This section asks which biaxial strain in its plane gives SnSeS (single layer) a minimum direct gap of 0.99 eV, within 0.01 eV. Each run is a PBEsol calculation in VASP. Runs are only possible at the following settings: 0, +1, +2 and +3 %.

We start at +3 %, which gives 1.06 eV. With the first run already at an end of the range and its value too high, there was just one direction left to go. Moving that way to +2 % gave 1.02 eV. A straight line through the last two runs reaches the target at about +1.2 %. The nearest available setting is +1 %, which gives 0.98 eV. That is within the tolerance, so the search stops here.

Here are all of the runs from this part, in the order in which they were made.

```
strain (%)  minimum direct gap (eV)
3                              1.06
2                              1.02
1                              0.98
```